For TaNbW2Mo2 (Amm2), the strain along [010] under uniaxial stress is sought that gives a transverse strain of 0.70 % to within 0.07 %. Each setting is evaluated with PET-OMAD-S in UPET 0.3.1. Because the runs were restricted to -2, -1, +1 and +2 %, intermediate settings are not considered here.

A first calculation is made at -1 % and gives 0.36 %. Given that a crystal that is stretched in one direction usually shrinks across it, and that the present value is too low, the setting -2 % follows. Its result is 0.73 %. That value is acceptable, and the search is complete.